### Mg2SiSnN4 (I-4): adjusting the pressure to set the mean nearest-neighbour distance

The question is at which pressure the mean nearest-neighbour distance of Mg2SiSnN4 (I-4) reaches 1.8590 Å, within 0.0010 Å. I answered it with PBEsol calculations in VASP 6.6.1. Runs are restricted to the following settings: 0, 2, 4 and 8 GPa.

The first run is at 4 GPa and gives 1.8715 Å. So far the value is too high. The next setting follows from the fact that pressure usually brings the atoms closer together, which points to 8 GPa. Its result is 1.8592 Å. That is within the tolerance, so the search stops here.